RuSi (CsCl type): determination of the biaxial strain in the (110) plane required for a specified density

The task is to find the biaxial strain in the (110) plane at which the density of RuSi (CsCl type) reaches 8.408 g/cm³, to within 0.030 g/cm³. Calculations with PET-MAD-S 1.6 in UPET 0.3.1 are used to answer it. Only the settings -1.5, 0, +1.5 and +3 % are available for calculation.

We began at 0 %, which gives 8.666 g/cm³. The result stands too high, and stretching a crystal usually lowers its density. On that basis +1.5 % is chosen next and gives 8.506 g/cm³. The last two runs, joined by a straight line, point to about +2.4 %. The run at +3 %, the nearest available, gives 8.350 g/cm³. No setting meets the tolerance. The target of 8.408 g/cm³ lies between the results for +1.5 % and +3 %, which are neighbouring settings, but neither is close enough. The nearer is +3 %, at 8.350 g/cm³. A straight line between the two results reaches the target at about +2.4 %.